We want a crystal with a minimum direct gap of 5.1 eV, to within 0.2 eV, from a list of 11 crystals of three elements. The calculations, with PBE in VASP, go one candidate at a time.

Earlier calculations already provide the volume per atom of each candidate, as listed below.

| candidate | volume per atom (Å³) |
|---|---|
| SnSe2O6 (P2_1/c) | 17.575 |
| GaHgSe2 (I-42m) | 25.851 |
| Si2CO6 (C222) | 11.821 |
| Nb2Pb2O7 (Fd-3m) | 14.337 |
| Ba2TeO (R-3m) | 31.745 |
| MgHfO3 (R-3) | 11.687 |
| NbSbTe5 (Pm) | 52.950 |
| LiBiO2 (R-3m) | 13.801 |
| Y3AlN4 (P-43m) | 16.188 |
| ZnSnO2 (R3m) | 16.258 |
| Sr2In2O5 (Ima2) | 16.146 |

Previous results for crystals of three elements point to a pattern. Those with a larger volume per atom tend to have a smaller minimum direct gap, and this pattern steers the search.

The first candidate is Ba2TeO, whose minimum direct gap comes out at 1.6 eV. To bring the value up toward the target, we take MgHfO3, with a smaller volume per atom of 11.687 Å³. Its result is 5.1 eV. This result is within the tolerance, and so this crystal is the answer to the search.